Which pressure gives Sr2CaMoO6 (Fm-3m) the wanted density?

The aim is a density of 4.931 g/cm³ for Sr2CaMoO6 (Fm-3m), within 0.008 g/cm³, by changing the pressure. Each setting was calculated with PBEsol, using SIESTA. One thing to be aware of is that the setting cannot be varied freely. Runs are possible at 0, 1.5, 3 and 4.5 GPa and at no other values.

A first run at 4.5 GPa gives 5.034 g/cm³. The current result is too high, and pressure raises the density. Putting those two together, the next setting to try was 3 GPa. It gave 4.980 g/cm³. From the last two runs, a linear estimate gives about 1.6 GPa. Taking the nearest available setting, 1.5 GPa, the result is 4.927 g/cm³. This is close enough to the target of 4.931 g/cm³, and the search ends after three runs.